## Screening crystals that contain nitrogen for a given bulk modulus

This search runs through 9 crystals that contain nitrogen one at a time, calculating the bulk modulus with PET-OMat-S in UPET 0.3.1, until one gives 103.8 GPa within 7.0 GPa.

Each candidate has a formation energy from earlier calculations. These are listed below.

| candidate | structure | formation energy (eV/atom) |
|---|---|---|
| Hf3Nb3C2N4 | Cm | −1.23 |
| Ti2V2CN | I-4m2 | −0.80 |
| Sc4AlGaN6 | C2/m | −1.46 |
| HfNb2WN4 | P2/m | −0.88 |
| Si3Pb3N8 | P-6 | 0.09 |
| Ti3CN | R-3 | −1.12 |
| ZnGeN2 | P3m1 | −0.07 |
| V3In3N8 | P-6 | −0.23 |
| TaNbCN | R-3m | −0.81 |

For crystals that contain nitrogen, earlier results link a higher formation energy to a lower bulk modulus in most cases. Candidates are chosen with this in mind.

First, Ti3CN is calculated. Result: 193.1 GPa. Too high. A crystal with a higher formation energy is chosen, V3In3N8 (−0.23 eV/atom), and gives 105.5 GPa. The crystal meets the criterion, so no further candidate is needed. Total: two runs.